This section searches for the strain along [1-100] under uniaxial stress at which AlBP2 (P3m1) has a uniaxial stress of -2.38 GPa, within 0.50 GPa. The runs use PET-OMat-S in UPET 0.3.1. Results are available for -3, -1.5, +1.5 and +3 %, and nowhere in between.

Starting at +3 % gives a value of 4.79 GPa. It is known that more stretching needs more tensile stress. With the current value too high, the next setting is +1.5 %, and it gives 2.47 GPa.

By a linear estimate from the last two runs, the target lies at about -1.6 %. Running at -1.5 %, the nearest available setting, gives -2.38 GPa. Since this lies within the tolerance of the target, no further runs are needed.

In the order in which they were made, the runs described above are as follows.

\begin{tabular}{lr}
\hline
strain (\%) & uniaxial stress (GPa) \\
\hline
3 & 4.79 \\
1.5 & 2.47 \\
-1.5 & -2.38 \\
\hline
\end{tabular}